**Step by step: reaching a chosen mean nearest-neighbour distance in CuSn (NiAs type) by changing the biaxial strain in the (0001) plane**

Here we search for the biaxial strain in the (0001) plane that gives CuSn (NiAs type) a mean nearest-neighbour distance of 2.627 Å, with a tolerance of 0.001 Å, by running SevenNet-l3i5 calculations in SevenNet 0.13.0. Runs are available at -1.2, 0, +1.2 and +2.4 % and at no other settings.

Our starting point is 0 %, which gives 2.632 Å.
We are above the target, so we need a second point to see the trend. At +2.4 % we get 2.624 Å.
The straight line through our last two points crosses the target near +1.5 %. Running at +1.2 %, the closest setting, gives 2.627 Å.
This lies within the tolerance, so we are done.